# Controlling the density of VAlGe2 (R3m) with the pressure: a worked exercise

Exercise: find the pressure for which the density of VAlGe2 (R3m) equals 5.127 g/cm³ to within 0.090 g/cm³. We use PBEsol, as implemented in GPAW. The calculations are limited to the settings 0, 5, 10 and 20 GPa.

Start with a run at 20 GPa. This gives 6.848 g/cm³. The value so far is too high. We know that pressure raises the density. This tells us which side to search. The next setting is 10 GPa, and it gives 5.697 g/cm³.

A linear estimate from the last two runs gives about 5.0 GPa. The nearest setting we can use is 5 GPa. There the value is 5.435 g/cm³. From the last two points, a straight line predicts the target at roughly −0.9 GPa. We choose 0 GPa, which is closest. The result is 5.128 g/cm³. That is close enough to 5.127 g/cm³. No further run is needed.